## YRu3Si2 (P6/mmm): volume per atom against biaxial strain in the (0001) plane

The workflow varies the biaxial strain in the (0001) plane for YRu3Si2 (P6/mmm). It stops when the calculated volume per atom is within 0.02 Å³ of 15.58 Å³. All runs use PBEsol in VASP. Calculations are restricted to the settings -3, -2, -1 and 0 %.

The search starts at 0 %. The result is 15.72 Å³.

The value so far is too high. Since stretching a crystal usually gives it more volume, the next setting is taken from the side this points to. That setting is -2 %. It gives 15.45 Å³.

A linear estimate from the last two runs puts the target near -1.0 %. The closest setting that can be used is -1 %. It gives 15.57 Å³.

This meets the tolerance. The workflow ends the search.

Each run of the workflow has one row in the table below. The rows keep the order of the runs.

| strain (%) | volume per atom (Å³) |
|---|---|
| 0 | 15.72 |
| -2 | 15.45 |
| -1 | 15.57 |